The task is to find, among 13 films with (100) faces, a crystal whose electron affinity is 3.144 eV within 0.090 eV. Each candidate is computed in turn with HSE06@PBE in GPAW 26.7.0. All geometries come from an earlier relaxation with PBEsol.

Before starting, we collect the band gap of each candidate from earlier calculations in a table.

| candidate | crystal structure | film | band gap (eV) |
|---|---|---|---|
| HfSiO4(100) | P4/nbm | 7.5 Å | 5.962 |
| TeSe5(100) | C2 | 21.1 Å | 0.897 |
| Al2InP3(100) | I-4m2 | 5.9 Å | 1.073 |
| Nb2O5(100) | C2/m | 6.4 Å | 3.908 |
| Ga3As2P(100) | Imm2 | 3.9 Å | 2.322 |
| Sr4As2O(100) | I4/mmm | 9.6 Å | 1.023 |
| BaZrS3(100) | Pnma | 10.6 Å | 2.105 |
| CsInSe3(100) | P2_1/c | 8.0 Å | 2.754 |
| AlIn2P3(100) | I-4m2 | 4.1 Å | 2.454 |
| Ga3AsP2(100) | Imm2 | 7.8 Å | 1.823 |
| MgZnO2(100) | Pmn2_1 | 9.8 Å | 3.882 |
| Al3Sb2P(100) | Imm2 | 10.5 Å | 1.237 |
| Al4GaP5(100) | Imm2 | 5.8 Å | 1.045 |

Since earlier results for films with (100) faces show that a larger band gap mostly comes with a smaller electron affinity, the band gap serves as a guide.

The first candidate is MgZnO2(100), whose electron affinity comes out as 3.344 eV.

Too high, then. Next is Nb2O5(100), whose band gap of 3.908 eV is larger, and it yields 3.102 eV.

Since this crystal meets the target, the search is complete after two runs.